We want to find, among 9 crystals of two elements, one whose maximum zone-centre phonon frequency without LO shift is 840.97 cm⁻¹ to within 10.00 cm⁻¹. Each candidate is calculated in turn with MS2 in GPAW.

For guidance, the table below gives the known mean atomic mass of each candidate.

```
candidate,mean atomic mass (u)
TlCl (rock salt),119.9
SiC (wurtzite),20.0
TaSi (rock salt),104.5
ZnO (zinc blende),40.7
RbH (P6_3/mmc),43.2
SiGe (Pmna),50.4
SiSn (zinc blende),73.4
GaSb (zinc blende),95.7
SiGe (zinc blende),50.4
```

For crystals of two elements, earlier results suggest that the mean atomic mass and the maximum zone-centre phonon frequency without LO shift mostly move in opposite directions, so those with a higher mean atomic mass tend to have a lower maximum zone-centre phonon frequency without LO shift. This guides the choice. Starting with TaSi, the maximum zone-centre phonon frequency without LO shift is 371.23 cm⁻¹. Below target. A candidate with a lower mean atomic mass is taken: ZnO, mean atomic mass = 40.7 u, giving 385.61 cm⁻¹. Because the result is too low, we choose SiC next, whose mean atomic mass of 20.0 u is lower. Its value is 844.90 cm⁻¹. That matches the target of 840.97 cm⁻¹ closely enough, and this crystal is the one the search was after.